The study seeks the thickness of a film with (11-20) faces at which Al2AsP (R3m) has an ionisation energy of 5.445 eV, within 0.020 eV. We run vdW-DF-cx in SIESTA to find it. We take the crystal structures as relaxed with PBEsol and do not relax them again. Runs are available at 3.9, 7.9, 11.8 and 15.8 Å and at no other setting.

A first calculation at 3.9 Å gives 5.708 eV. The opening run at the edge of the range returns a value above the target. That leaves settings on one side only, and 7.9 Å comes next, with a result of 5.455 eV. With this the search reaches 5.445 eV within the tolerance and stops.